## Search over strain along [110] under uniaxial stress for a target density in SnO2 (rutile)

The task was to find the strain along [110] under uniaxial stress at which the density of SnO2 (rutile) reached 6.862 g/cm³, within 0.006 g/cm³. This was determined with AM05 calculations in VASP 6.6.1. Runs were possible only at -0.8, 0, +0.8 and +1.6 %.

The first run, at 0 %, gave 6.818 g/cm³. It was known that stretching a crystal usually lowers its density. As the current value was too low, the search moved to -0.8 %, which gave 6.859 g/cm³. The result met the target of 6.862 g/cm³ within the tolerance, so no further runs were made.